Thickness of a film with (11-20) faces as a control on the mean nearest-neighbour distance of Ti2SeS (P-6m2)

The question here concerns Ti2SeS (P-6m2): for what thickness of a film with (11-20) faces is its mean nearest-neighbour distance equal to 2.445 Å, within 0.002 Å? I address it with PET-OMat-S, as implemented in UPET. Calculations are available only at the following settings: 6.6, 8.2, 9.8 and 11.5 Å.

A first calculation at 11.5 Å yields 2.455 Å. I began at one end of the range of settings, and the result there was too high. All remaining candidates lie on the opposite side, so the second run uses 8.2 Å. It gives 2.434 Å. Since the target is bracketed by the runs at 8.2 Å and 11.5 Å, the next run was at 9.8 Å, between the two. The result is 2.446 Å. This meets the target of 2.445 Å within the tolerance, which concludes the search.

The table below lists all the runs described above, in the order in which I made them.

\begin{tabular}{lr}
\hline
thickness (Å) & mean nearest-neighbour distance (Å) \\
\hline
11.5 & 2.455 \\
8.2 & 2.434 \\
9.8 & 2.446 \\
\hline
\end{tabular}